# Tuning Zn2SeS (P-4m2) to a target density by way of the biaxial strain in the (110) plane

This search looks for the biaxial strain in the (110) plane that brings the density of Zn2SeS (P-4m2) to 4.556 g/cm³, within 0.004 g/cm³, using PBE in GPAW 26.7.0. The settings open to us are limited to 0, +0.8, +1.6 and +2.4 %.

At 0 % the result is 4.614 g/cm³. Current result too high, and stretching a crystal usually lowers its density, so the search moves to +0.8 %. Result: 4.584 g/cm³.

The last two runs give a linear estimate of about +1.55 %. Nearest available: +1.6 %, with 4.555 g/cm³. Target reached within the tolerance after three runs, so no further runs are needed.

Runs described so far, listed in the order made:

| strain (%) | density (g/cm³) |
|---|---|
| 0 | 4.614 |
| 0.8 | 4.584 |
| 1.6 | 4.555 |